Problem: find the biaxial strain in the (001) plane for which the calculated mean nearest-neighbour distance of BiSb3Te5Se (R3m) lies within 0.0010 Å of 2.9985 Å. Method: PET-MAD-S 1.6+D3(BJ), in UPET. Only the following settings are available for runs: -3, -2, -1 and 0 %.

A first calculation at 0 % yields 3.0162 Å. The value so far is too high. Since stretching a crystal usually moves its atoms apart, the next setting should be -2 %. The run at -2 % gives 2.9985 Å. Since this is within the tolerance, the search is finished after two runs.